Which of 12 crystals of 5 elements has an effective electron mass of 0.33 mₑ, within 0.02 mₑ? To answer this, the effective electron mass is calculated candidate by candidate at the r2SCAN level using the unnamed code.

The candidates are listed below together with their band gap, as obtained in earlier calculations.

```
candidate     structure  band gap (eV)
Al5GaAs3P2N          Cm          0.425
CaMg2ZnCd2S6         Cm          2.643
BaScAlB2O7           R3          5.019
K2Na2H4SeS3          Cm          3.485
Mg4Si2GeSnN8         P1          3.316
Y2Cu2SeSO2         Imma          1.843
Al2InB3SbAs5         Cm          0.568
LaAg2BiSe2O2       P4mm          0.735
CaCu2SiSeS3          Cm          1.834
MgZnSiGeP4          I-4          1.583
BaSrCu2S2F2        P4mm          2.021
Ag2H6SeSO10          P1          2.267
```

Previous results for crystals of 5 elements reveal a positive correlation: those with a larger band gap mostly exhibit a larger effective electron mass. This informs the order of evaluation.

The initial calculation, for K2Na2H4SeS3, returns an effective electron mass of 0.37 mₑ. With the value too high, a smaller band gap is sought, and Mg4Si2GeSnN8 (3.316 eV) is selected. It returns 0.32 mₑ. The target is reproduced within the tolerance, and this crystal is accordingly selected.